Among 11 crystals of four elements, we look for one with an effective electron mass of 0.46 mₑ within 0.03 mₑ, calculating candidates one at a time with PBE in GPAW. Previously calculated minimum direct gaps of the candidates are given in the table below.

```
candidate,minimum direct gap (eV)
Rb3NaMg4F12 (Im-3m),6.665
SrAl4PbTe8 (P422),1.660
CaZr2PbO6 (Pmm2),3.287
Ti2SnPb3O9 (P-3m1),2.551
Na3YMgSe4 (P-43m),2.309
Ca4B3SbO10 (Cm),3.689
MgZnHgTe3 (P3m1),0.418
Zn2HgPbTe4 (Cm),1.201
Ba2Hf3PbO9 (P4/mmm),3.443
Li4CuAgP2 (R3m),0.629
BaSn2PbO6 (I-42m),1.383
```

Since earlier results for crystals of four elements show that a larger minimum direct gap mostly goes with a larger effective electron mass, the choice follows this trend.

For the first candidate, MgZnHgTe3, the effective electron mass is 0.05 mₑ. The value falls short of the target, so Ti2SnPb3O9, with a larger minimum direct gap of 2.551 eV, comes next and gives 0.89 mₑ. A straight line through the last two points gives a minimum direct gap of about 1.459 eV. We take BaSn2PbO6, whose minimum direct gap of 1.383 eV is nearest among those left, and obtain 0.47 mₑ. This crystal matches the target of 0.46 mₑ within tolerance and is the one sought, found after three runs.